**The pressure at which TiC (rock salt) reaches the target density**

This search looks for the pressure at which the density of TiC (rock salt) equals 5.03 g/cm³, with a tolerance of 0.01 g/cm³. The calculations are done with AM05 in VASP. Only the settings 0, 3, 6 and 9 GPa can be computed.

Run one is made at 3 GPa and gives 5.08 g/cm³.

The value so far is too high. Since pressure raises the density, the next setting is 0 GPa. It gives 5.03 g/cm³.

With 5.03 g/cm³ at 0 GPa, the requirement is satisfied. In total, two runs were made.